The task is to find, among 15 crystals that contain mercury, a crystal with a band gap of 1.027 eV, within 0.070 eV. Each candidate is calculated in turn with HSE06 in VASP. Structural relaxation was done in a separate step with PBEsol, ahead of these calculations. The candidates and their mean atomic mass, which is known in advance, are as follows.

| candidate | mean atomic mass (u) |
|---|---|
| Mg2Hg2Te3S (Pmm2) | 108.08 |
| ZnCd3Hg4Te8 (Cm) | 139.11 |
| MgHg2Te2Se (Imm2) | 126.61 |
| MgZnHg3Te5 (Imm2) | 132.95 |
| Mg2HgTe2Se (P3m1) | 97.23 |
| Cd4HgSe4S (R3m) | 99.82 |
| Mg5HgTe4Se2 (P3m1) | 82.54 |
| ZnHg7Te5Se3 (R3m) | 146.53 |
| CdCu4HgSn2Te8 (Amm2) | 114.09 |
| ZnHg3Se4 (P3m1) | 122.88 |
| Cu2HgSnTe4 (Fmm2) | 119.60 |
| NaLiHgTe2 (P-4m2) | 97.14 |
| Al2HgTe4 (I-4) | 109.28 |
| Hg3P2 (P4_2/nmc) | 132.74 |
| Mg4HgSe2S3 (R3m) | 55.19 |

Among crystals that contain mercury, a higher mean atomic mass has mostly gone with a smaller band gap in earlier results, which helps us decide what to try.

For MgHg2Te2Se, the first candidate, we obtain 0.745 eV. Too low. We move to CdCu4HgSn2Te8, whose mean atomic mass is lower at 114.09 u, and get 0.420 eV. With CdCu4HgSn2Te8, the result went the wrong way, so the mean atomic mass clearly is not the whole story. We keep searching. With the result below the target, the next choice is Mg5HgTe4Se2, which has a lower mean atomic mass of 82.54 u. Its result is 1.404 eV. A linear estimate from the last two results points to a mean atomic mass near 94.63 u. Among those left, NaLiHgTe2 is closest with 97.14 u, and its result is 1.101 eV. A straight line through the last two results puts the target at a mean atomic mass of about 100.71 u. Of the crystals left, Cd4HgSe4S comes nearest, at 99.82 u, and gives 1.023 eV. With this result within the tolerance, we have found our crystal after five runs in total.